To find the biaxial strain in the (0001) plane that gives WS2 (R3m) a density of 8.35 g/cm³ within 0.04 g/cm³, I ran PBE+D3(BJ) calculations in VASP 6.6.1. Settings other than -4.5, -3, -1.5 and 0 % cannot be run.

The first setting is 0 %. The result is 7.90 g/cm³. The value so far is too low. Since stretching a crystal usually lowers its density, the next run was −1.5 %, which gave 8.09 g/cm³. The last two runs give a linear estimate of about −3.6 %. The next run is at −3 %, the nearest setting, and gives 8.27 g/cm³. The last step went the right way but not far enough, so the next run is at −4.5 %, further on. It gives 8.47 g/cm³. No setting reaches the target of 8.35 g/cm³ within the tolerance. The target lies between the results for −4.5 % and −3 %, which are neighbouring settings, but neither result is close enough. The closest is −3 %, at 8.27 g/cm³. A straight line between the two results reaches 8.35 g/cm³ at about −3.6 %.